Target: a lattice parameter a of 3.74 Å for ZnS (wurtzite), with a tolerance of 0.01 Å. The setting to vary is the pressure, and the calculations use PBEsol in VASP. Only the settings 0, 2.5, 5 and 7.5 GPa are available, so the search is limited to these values.

At 0 GPa, the first result is 3.78 Å. Because pressure usually shortens the lattice parameters and the current value is too high, the next setting to try is 2.5 GPa. This yields 3.74 Å. The value lies within the tolerance of the target, so no further runs are needed.